The minimum optical phonon frequency of NiAs (NiAs type) depends on the biaxial strain in the (0001) plane. Target: 108.9 cm⁻¹, tolerance 0.8 cm⁻¹. Each run is an LDA calculation in SIESTA. We can run at 0, +0.75, +1.5 and +2.25 % and at no other setting.

The first run is at +2.25 %. It gives 103.2 cm⁻¹.

Run one was made at an extreme setting and came out too low. That leaves settings on one side only. +0.75 % is next, with a result of 108.7 cm⁻¹.

This falls within the tolerance, and the search is done.